For AlGaCO (R3m), the task is to tune the pressure until the volume per atom is 11.504 Å³, within 0.070 Å³. Each setting is calculated with MACE-MPA-0 in MACE. The available settings are 0, 5, 10 and 20 GPa, and any answer must come from this list.

The search begins at 0 GPa, with a result of 12.304 Å³. Our current value was too high. Physics helps here: pressure lowers the volume per atom. That fixes the side of the next setting, 5 GPa, and the run there gave 11.825 Å³. Drawing a straight line through the last two results puts the target at roughly 8.4 GPa. The next run was therefore at 10 GPa, the nearest available setting, and gives 11.471 Å³. That meets the target of 11.504 Å³ within the tolerance, which ends the search after three runs.

All runs mentioned above appear in the table below, in the same order in which they were made.

| pressure (GPa) | volume per atom (Å³) |
|---|---|
| 0 | 12.304 |
| 5 | 11.825 |
| 10 | 11.471 |